# Going through films with (0001) faces that contain tin to match a surface energy

The goal is to find, among 11 films with (0001) faces that contain tin, one with a surface energy of 0.335 J/m² to within 0.030 J/m². We compute the surface energy candidate by candidate, using PET-OMAD-S in UPET. Here is the mean nearest-neighbour distance for every candidate, taken from earlier calculations:

```
candidate     crystal structure    film  mean nearest-neighbour distance (Å)
Pt2Sn3(0001)           P6_3/mmc   6.5 Å                               2.6995
BaSn3(0001)            P6_3/mmc  10.8 Å                               3.1690
HfSn2(0001)              P6_222  10.3 Å                               2.9359
ZnSnO3(0001)                R-3  14.0 Å                               1.9929
SnO2(0001)               P3_121  10.4 Å                               1.9436
HgSn3(0001)            P6_3/mmc  11.0 Å                               3.2193
InAuSn(0001)               R-3m  15.3 Å                               2.8429
ScSn3(0001)            P6_3/mmc  11.3 Å                               3.0874
Mg3Sn(0001)            P6_3/mmc   7.8 Å                               3.1065
WSn2(0001)               P6_222  12.5 Å                               2.7811
Sn3N4(0001)              P6_3/m   8.7 Å                               2.0106
```

We can lean on earlier results here. For films with (0001) faces that contain tin, a larger mean nearest-neighbour distance mostly comes with a lower surface energy. First up is ZnSnO3(0001), at 0.455 J/m². That is too high, so a crystal with a larger mean nearest-neighbour distance comes next: Sn3N4(0001), with a mean nearest-neighbour distance of 2.0106 Å. It gives 1.670 J/m². That didn't go as expected. With Sn3N4(0001) we landed further from the target, so clearly the mean nearest-neighbour distance isn't all that matters. With the value too high, the next candidate is BaSn3(0001), with a larger mean nearest-neighbour distance (3.1690 Å). It yields 0.361 J/m². Here we have it: this crystal is the one we wanted.